# Locating the pressure that yields a desired volume per atom for TiTa (P3m1)

For TiTa (P3m1), we vary the pressure until the volume per atom matches 17.44 Å³ to within 0.03 Å³, calculated with PBEsol in GPAW 26.7.0. No setting other than 0, 1.5, 3 and 6 GPa can be sampled.

At 3 GPa, the initial calculation yields 17.11 Å³. The value obtained so far is too low. It is known that pressure lowers the volume per atom, so the search moves to 1.5 GPa and obtains 17.26 Å³.

Linear estimation from the two latest runs gives about -0.3 GPa. The nearest available setting is 0 GPa, which returns 17.42 Å³. The result is close enough to the target of 17.44 Å³, so no further runs are needed.